We search 12 crystals of space group P4/mmm that contain palladium for a longitudinal speed of sound of 6.006 km/s, within 0.080 km/s, running MACE-MPA-0 in MACE on a single candidate at each step.

The table below collects the mean nearest-neighbour distance of the candidates from earlier calculations.

| candidate | mean nearest-neighbour distance (Å) |
|---|---|
| FePdPt2 | 2.76 |
| CoNi6Pd | 2.49 |
| Fe2PdPt | 2.70 |
| Co2PdRuSi8 | 2.34 |
| Y3Zn2Pd | 3.06 |
| Mg2ZnPd | 2.79 |
| AuPd2Sn | 2.85 |
| FeNi5PdRe | 2.56 |
| Fe2PdRh | 2.65 |
| FeNi2Pd | 2.60 |
| FeNiPdPt | 2.62 |
| FeCoNi5Pd | 2.51 |

The choice follows a trend in earlier results for crystals of space group P4/mmm that contain palladium: where the mean nearest-neighbour distance is larger, the longitudinal speed of sound is mostly lower.

The search begins with Co2PdRuSi8. Its longitudinal speed of sound comes out at 6.402 km/s. Since the value is too high, the next choice is CoNi6Pd, with a larger mean nearest-neighbour distance of 2.49 Å. The calculation returns 5.995 km/s. This crystal matches the target of 6.006 km/s, so no further candidate is needed.